To find the strain along [001] under uniaxial stress that gives AlGa2InP4 (Pm) a transverse strain of −0.397 % (within 0.050 %), I ran a series of MACE-MPA-0 calculations in MACE 0.3.16. Of all the settings one might want, only -2, -1, +1 and +2 % can actually be computed.

The first calculation is at +1 % and yields −0.278 %. Here it helps to recall that a crystal that is stretched in one direction usually shrinks across it. The value is currently too high, so the next run uses +2 % and gives −0.551 %. The search ends without a match. Settings +1 % and +2 % are neighbours, and their results bracket −0.397 %, yet both fall outside the tolerance. Of the two, +1 % comes closest at −0.278 %. Interpolating linearly between them puts the target at roughly +1.4 %.